At which pressure does the band gap of GaInN2 (R-3m) come to 0.70 eV, within 0.02 eV? I tried to answer this with PBE calculations in Elk 10.4.9. The geometries were relaxed beforehand, using PBEsol. Only the following settings could be computed: 0, 4, 8 and 16 GPa.

I began with 0 GPa, which gives 0.60 eV. Because I had started at an extreme setting and fallen short, there was only one direction left to go. I moved to 8 GPa and obtained 0.80 eV. By a straight line through the last two points, the target should lie around 4.0 GPa. At 4 GPa, the nearest setting, the result is 0.70 eV. This falls within the tolerance, and I stopped there.